## Matching a set change in volume per atom within a group of point defects in crystals that contain selenium

We look among 11 point defects in crystals that contain selenium for a change in volume per atom of -1.031 % within 0.100 %, calculating one candidate after another with PBE+D3(BJ) in GPAW.

Known distances to the site's neighbours of the candidates, from earlier calculations:

<table>
<tr><th>candidate</th><th>crystal structure</th><th>defect</th><th>mean distance to neighbours (Å)</th></tr>
<tr><td>In2Sb2Te5Se</td><td>Cm</td><td>20% Bi</td><td>3.094</td></tr>
<tr><td>Hf2Se3S</td><td>P-3m1</td><td>P-doped, cell of 36 atoms</td><td>2.538</td></tr>
<tr><td>ZrHf3SeS7</td><td>Cm</td><td>V-doped, cell of 24 atoms</td><td>2.430</td></tr>
<tr><td>Mo4Se7S</td><td>P3m1</td><td>8.33% Nb</td><td>2.556</td></tr>
<tr><td>TaTeSe</td><td>R3m</td><td>25% Bi</td><td>2.919</td></tr>
<tr><td>Mo2SeS3</td><td>Pmm2</td><td>Te-doped, cell of 24 atoms</td><td>2.683</td></tr>
<tr><td>Sn2TeSeS2</td><td>P3m1</td><td>25% Ga, +1% biaxial strain in the (0001) plane</td><td>2.919</td></tr>
<tr><td>Ga2SeS</td><td>P-6m2</td><td>In-doped, cell of 32 atoms</td><td>2.592</td></tr>
<tr><td>WSe2</td><td>P6_3/mmc</td><td>Sb-doped, cell of 24 atoms</td><td>2.676</td></tr>
<tr><td>GaIn3Se2S2</td><td>P3m1</td><td>16.7% Ge</td><td>2.429</td></tr>
<tr><td>MoSeS</td><td>P6_3mc</td><td>Sb-doped, cell of 24 atoms</td><td>2.710</td></tr>
</table>

In earlier results for point defects in crystals that contain selenium, distances to the site's neighbours and changes in volume per atom mostly rise together, a larger distance to the site's neighbours going with a larger change in volume per atom. This guides the choice.

The first candidate is V-doped ZrHf3SeS7, with a change in volume per atom of -2.968 %.

Too low, hence Sb-doped WSe2, with distance to the site's neighbours 2.676 Å, which is larger. It gives 4.206 %.

A straight line through the last two results puts the target at a distance to the site's neighbours of about 2.496 Å. Nearest among those left is P-doped Hf2Se3S (2.538 Å), which gives -1.094 %.

This crystal is therefore the answer, found after three runs.